Which value of the biaxial strain in the (0001) plane gives GeSn (R3m) the required volume per atom

The task: find the biaxial strain in the (0001) plane at which GeSn (R3m) has a volume per atom of 30.555 Å³, give or take 0.060 Å³. Each trial is a MACE-MPA-0 calculation run in MACE. Keep in mind that results can be obtained for 0, +1, +2 and +3 % only, so those are the settings we can check.

Our first try is at 0 %, and it comes out at 29.449 Å³. With the result too low, we use a piece of physics: stretching a crystal usually gives it more volume. That puts the next setting at +2 %, and the calculation gives 30.201 Å³.

The last two runs define a straight line that meets the target at around +2.9 %. At +3 %, the closest setting, we get 30.585 Å³. That is within the tolerance of the target, so no further runs are needed.